Objective: a mean nearest-neighbour distance of 1.936 Å ± 0.001 Å for RuAsO3 (R3m), reached by adjusting the biaxial strain in the (0001) plane. Method: PBEsol, run in SIESTA. Only -1.6, -0.8, 0, +0.8 and +1.6 % are available as settings for the runs.

At 0 %, the first calculation yields 1.928 Å.
Status: the value is too low. It is known that stretching a crystal usually moves its atoms apart. Setting +1.6 % lies on the side this indicates, and its result is 1.936 Å.
This is within tolerance of the target, and the search ends.